The question is at which pressure the volume per atom of Al10WMo (P312) reaches 13.9 Å³, within 0.1 Å³. Calculations with PET-OMat-S in UPET answer it. The available runs are limited to 0, 4, 8 and 16 GPa.

The first run, at 0 GPa, gives 15.4 Å³. So far the value is too high. It is known that pressure lowers the volume per atom. The search therefore moves to 8 GPa, which gives 14.7 Å³.

A linear estimate from the last two runs puts the target near 17.1 GPa. The closest available setting is 16 GPa, which gives 13.9 Å³. This is within the tolerance. The search ends here.